I ask which of 14 crystals that contain vanadium has a degree of spin polarisation near the Fermi level of 29 %, within 3 %, and calculate the degree of spin polarisation near the Fermi level for one candidate at a time with r2SCAN in the unnamed code. Each candidate's mean atomic mass is given below. These values are known before the search starts.

| candidate | structure | mean atomic mass (u) |
|---|---|---|
| V2Zn5Pt | C222 | 77.98 |
| ZrVN2 | P-3m1 | 42.55 |
| Ca2VO4 | I4/mmm | 27.87 |
| VCuS2 | P-3m1 | 44.65 |
| LaVBN | P4/nmm | 53.67 |
| NbVO4 | Cmmm | 34.64 |
| VSbO4 | I-4m2 | 39.45 |
| VNiO3 | R-3 | 31.53 |
| VCd3 | I4/mmm | 97.04 |
| Zr2VN3 | I4/mmm | 45.90 |
| V2AlFe3 | P4/mmm | 49.40 |
| VPO4 | Cmmm | 24.32 |
| Nb4VN5 | I4/mmm | 49.26 |
| VRh | CsCl type | 76.93 |

The choice is guided by a trend seen earlier for crystals that contain vanadium. Where the mean atomic mass is higher, the degree of spin polarisation near the Fermi level is mostly lower.

A first calculation, for ZrVN2, gives a degree of spin polarisation near the Fermi level of 53 %. To bring the value down I take LaVBN, whose mean atomic mass of 53.67 u is higher. It yields 28 %. This crystal meets the target of 29 %, so the search ends here.